### Dependence of the volume per atom of B2SbAs (R3m) on the strain along [0001] under uniaxial stress and search for a target value

The question addressed here is which strain along [0001] under uniaxial stress yields a volume per atom of 16.021 Å³ for B2SbAs (R3m), within 0.020 Å³. It is answered by PBEsol calculations in VASP. Only the settings -2, -1, 0, +1 and +2 % could be sampled in the runs.

A first run at 0 % gives 15.793 Å³.

It is known that stretching a crystal usually gives it more volume. With the value so far too low, +1 % was therefore calculated next, giving 15.914 Å³.

The straight line through the two latest values crosses the target at roughly +1.9 %. Accordingly, +2 % is chosen as the nearest available setting, and 16.034 Å³ is obtained.

This is within the tolerance of the target, 16.021 Å³, and the search was ended after three runs.